To identify which of 10 films that contain nitrogen has an ionisation energy of 4.864 eV within 0.040 eV, we compute the ionisation energy of individual candidates sequentially with PBEsol in VASP 6.6.1.

Earlier calculations provide the mean nearest-neighbour distance for every candidate, as summarised in the following table.

| candidate | crystal structure | film | mean nearest-neighbour distance (Å) |
|---|---|---|---|
| MgSiN2(100) | Pna2_1 | 13.2 Å | 1.7913 |
| Al3AsPN(010) | Imm2 | 3.7 Å | 2.0884 |
| Cu2IN(100) | C2 | 4.7 Å | 1.9248 |
| Al5Ga2N7(110) | – | 11 Å, Ga at the surface | 1.8714 |
| Sc5Al3Ga2N10(11-20) | – | 8 Å, Ga at the surface | 2.0461 |
| ZnSiN2(11-20) | R-3m | 8.5 Å | 1.8439 |
| Al5P3N2(110) | – | 10 Å, N at the surface | 2.1109 |
| GaB2N3(100) | Imm2 | 4.1 Å | 1.5533 |
| Al2GaN3(010) | Imm2 | 18.7 Å | 1.8795 |
| ScGaInN3(11-20) | P3m1 | 6.3 Å | 2.0350 |

Earlier results for films that contain nitrogen show that those with a larger mean nearest-neighbour distance mostly have a lower ionisation energy. This tendency guides the choice of candidates. We begin with Sc5Al3Ga2N10(11-20), for which the ionisation energy comes out as 3.770 eV. This result is too low, so a crystal with a smaller mean nearest-neighbour distance is chosen next: MgSiN2(100), with a mean nearest-neighbour distance of 1.7913 Å. It gives 4.843 eV. Accordingly, this is the crystal in question, and the search ends here.